For CaF2 (fluorite), the share of Ca replaced by Sr is sought at which the density equals 3.735 g/cm³ within a tolerance of 0.060 g/cm³. The calculations are done with PET-OMAD-S in UPET. The settings for which runs can be made are limited to 0, 25, 50, 75 and 100 %. Values between or beyond these cannot be calculated.

The first run, at 100 %, gives 4.372 g/cm³. The first run, at the extreme setting, gave a value that was too high, which leaves only one direction open. The run at 50 % comes next and yields 3.869 g/cm³.

The straight line through the two most recent results meets the target at roughly 37 %. At 25 %, the nearest setting available, the result is 3.579 g/cm³. Since 25 % and 50 % are adjacent settings whose results enclose the target of 3.735 g/cm³, and neither lies within the tolerance, no suitable setting exists. The best available is 50 %, giving 3.869 g/cm³. A linear estimate between the two results puts the target at about 38 %.